## Exercise: the biaxial strain in the (0001) plane that gives Al3In2N5 (R3m) a chosen mean nearest-neighbour distance

Exercise: at which biaxial strain in the (0001) plane does the mean nearest-neighbour distance of Al3In2N5 (R3m) reach 1.939 Å, within 0.001 Å? Calculations with PET-MAD-S 1.6+D3(BJ) in UPET answer this. The search is restricted to -1, 0, +1 and +2 %, since no other settings can be run.

The first run, at 0 %, gives 1.928 Å. With the value too low and given that stretching a crystal usually moves its atoms apart, the search moves to +2 %. Result: 1.939 Å. This matches 1.939 Å within the tolerance, which ends the search.